At which pressure does YSc3InN5 (Imm2) have a lattice parameter c of 16.232 Å, within 0.030 Å? Calculations with PBE in CP2K 2026.2 provide the answer. Runs exist for 0, 5, 10 and 15 GPa and for no other settings, so the question has to be answered on this grid.

The search begins at 0 GPa, where the value is 16.324 Å. As pressure usually shortens the lattice parameters, and the present value is too high, the search moves towards 10 GPa. With this setting we obtain 16.054 Å. A linear estimate based on the last two runs places the target at roughly 3.4 GPa. At 5 GPa, the closest setting we can use, the result is 16.182 Å. At this point the target of 16.232 Å is bracketed by the neighbouring settings 0 GPa and 5 GPa, yet both results still miss the tolerance. The closest result belongs to 5 GPa, namely 16.182 Å. If we join the two results by a straight line, it crosses the target at about 3.2 GPa.